# Crystals that contain gallium: screening by shear modulus

This entry searches 16 crystals that contain gallium for a shear modulus of 39.91 GPa within 4.00 GPa. Each candidate is calculated in turn with MACE-MPA-0 in MACE.

For each candidate, the formation energy is known from earlier calculations:

```
candidate            formation energy (eV/atom)
AlGa2N3 (P3m1)                           −0.840
AlGaIn6Te7S (Cm)                         −0.360
Ga2Si2O7 (C2/c)                          −2.498
NaSrGa6 (P4/mmm)                         −0.126
Al7GaNi4 (R3m)                           −0.442
DyGaO3 (R3c)                             −2.835
Sc8GaInN10 (P-1)                         −1.525
Al3Ga3As2P4 (Cm)                         −0.488
Ga2Fe3Co3Ni2 (P4mm)                      −0.159
BaCaGa8 (Cmmm)                           −0.410
ScAl3Ga2N6 (Cm)                          −1.173
ScGaB2N4 (Amm2)                          −0.674
AlGa2InSb4 (R3m)                         −0.141
GaTlTeSe (C2)                            −0.315
GaAlSb2 (Pmn2_1)                         −0.168
CaGa5 (F-43m)                            −0.216
```

Earlier results for crystals that contain gallium show that those with a higher formation energy mostly have a lower shear modulus. This trend guides the choice of candidates, and it applies only to crystals that contain gallium.

The search begins with GaTlTeSe, whose shear modulus comes out at 8.26 GPa.

The result falls short of the target. Next is ScAl3Ga2N6, whose formation energy is lower at −1.173 eV/atom, and it gives 91.67 GPa.

By linear estimate from the last two results, the target lies near a formation energy of −0.641 eV/atom. The closest remaining candidate, ScGaB2N4 at −0.674 eV/atom, gives 60.95 GPa.

Drawing a straight line through the last two results gives a formation energy near −0.332 eV/atom. AlGaIn6Te7S, with −0.360 eV/atom, is the closest left and gives 11.08 GPa.

A straight line through the last two results puts the target at a formation energy of about −0.542 eV/atom. Al3Ga3As2P4 comes nearest among those left (−0.488 eV/atom) and gives 40.04 GPa.

The value lies within the tolerance, so this crystal is the answer to the search.